We looked for the biaxial strain in the (001) plane that brings the strain normal to the plane of Zn2AsBr (P2) to 1.031 %, with a tolerance of 0.100 %, using PBE+D3(BJ) in VASP. Our choice was restricted to the settings we could actually run, which were -1.6, -0.8, +0.8 and +1.6 %.

The run at +0.8 % comes out at -0.469 %.

Since a crystal that is stretched in a plane usually gets thinner across it and our value was too low, it made sense to try -1.6 % next. That run gave 1.005 %.

That is within the tolerance, so the search stops here.